The question was at which biaxial strain in the (100) plane the density of Ba2TiSi2O8 (P4bm) came to 4.534 g/cm³, within 0.006 g/cm³. This was answered by rigid-ion Morse calculations in LAMMPS 22 Jul 2025. The runs were limited to -2.25, -1.5, -0.75 and 0 %. No other settings were possible.

Started at -1.5 %. Result: 4.492 g/cm³.
Since the value was too low and stretching a crystal usually lowers its density, the setting was moved to -2.25 %. That run gave 4.533 g/cm³.
This result was close enough to the target of 4.534 g/cm³, within the tolerance, and the search was finished.